For Sn2S3 (Pnma), which biaxial strain in the (010) plane brings the minimum direct gap to 0.629 eV, give or take 0.010 eV? We find out by running rVV10 in Quantum ESPRESSO. Keep in mind that the runs are limited to 0, +1, +2 and +3 %.

We start at 0 % and get 0.553 eV. We started at the edge of the range and landed too low. From here the search can only go one way, so we try +2 %. This gives 0.705 eV. From a linear estimate, the target should lie near +1.0 %. The closest setting available is +1 %, giving 0.628 eV. This is within the tolerance, and no further runs are needed.

The table below lists all the runs described above, in the order they were made.

<table>
<tr><th>strain (%)</th><th>minimum direct gap (eV)</th></tr>
<tr><td>0</td><td>0.553</td></tr>
<tr><td>2</td><td>0.705</td></tr>
<tr><td>1</td><td>0.628</td></tr>
</table>